Searching crystals of space group Pm-3m for a target maximum zone-centre phonon frequency without LO shift

The goal is to find, among 17 crystals of space group Pm-3m, one with a maximum zone-centre phonon frequency without LO shift of 125.52 cm⁻¹ ± 20.00 cm⁻¹. Each candidate is calculated with MACE-MPA-0 in MACE.

The volume per atom of each candidate is known from earlier calculations:

| candidate | volume per atom (Å³) |
|---|---|
| Er3InN | 21.7 |
| CaGa6 | 30.7 |
| CaNi3C | 12.4 |
| Ba4Te3Se | 42.7 |
| Sr7CaZr8O24 | 14.7 |
| Pb3SbN | 26.3 |
| Nb15Ga | 18.0 |
| Cr3AlN | 11.3 |
| Ta3NbC4 | 11.2 |
| Li8Te3O | 19.1 |
| TiNb3N4 | 10.7 |
| Sc3GaN | 16.8 |
| SnPb3O | 26.1 |
| Sc3GaO | 16.7 |
| Sr3PN | 26.2 |
| Ba3SnO | 33.2 |
| Hf4O | 18.0 |

Earlier results for crystals of space group Pm-3m show that those with a larger volume per atom mostly have a lower maximum zone-centre phonon frequency without LO shift. This guides the choice of the next candidate.

First, Ba4Te3Se is calculated, giving a maximum zone-centre phonon frequency without LO shift of 100.83 cm⁻¹.

Below the target, so the search turns to a smaller volume per atom. Ba3SnO, at 33.2 Å³, yields 127.42 cm⁻¹.

This crystal matches the target of 125.52 cm⁻¹, and the search ends after two runs.